## Finding a crystal with a chosen effective electron mass among crystals of three elements

Among 12 crystals of three elements, we search for one whose effective electron mass is 0.81 mₑ within 0.06 mₑ. The candidates are calculated one by one with LDA, using CP2K. From earlier calculations, the band gap of each candidate is already known. The values are listed below.

```
candidate	structure	band gap (eV)
Mg4TeSe3	P3m1	1.4
KAgBr2	Pmmm	1.4
CsSnAs	P6_3mc	0.4
Zn4CdTe5	I-4m2	1.2
CdSiAs2	I-42d	0.7
TiPb3O6	P4/mmm	0.8
Ag2SiTe3	Cmc2_1	0.5
BiClO	P4/nmm	2.4
ScAlO3	R3c	4.7
MgTiO3	C2/m	3.6
NaSbF6	Fm-3m	4.6
Sb6C5O5	Cm	0.3
```

To choose among the candidates, we relied on a trend seen in earlier results for crystals of three elements: a larger band gap mostly comes with a larger effective electron mass. We start with Zn4CdTe5, which gives 0.08 mₑ. Too low, so we move to a larger band gap. The candidate BiClO has 2.4 eV and gives 0.36 mₑ. The next candidate is chosen with a straight line through the last two results, which meets the target at a band gap of about 4.3 eV. This is closest to NaSbF6 (4.6 eV), which gives 0.83 mₑ. With 0.83 mₑ, NaSbF6 is within tolerance, so it is the answer. In total we needed three runs.